Tuning the lattice parameter b of Al2GaAs2P (Cm) by share of P replaced by Te

The target is a lattice parameter b of 3.960 Å for Al2GaAs2P (Cm), with a tolerance of 0.002 Å. We vary the share of P replaced by Te and compute each setting with PET-OMAD-S in UPET. Runs are possible only at 0, 11.11, 16.67 and 25 %, and the search therefore stays within this set.

The first run, at 25 %, gives 4.000 Å.

An extreme setting opens the search, and its result exceeds the target. The remaining candidates therefore all lie on one side. The protocol now runs 11.11 % and records 3.978 Å.

We keep the direction and extend it to 0 %. The result is 3.960 Å.

That meets the tolerance, so no further run is needed.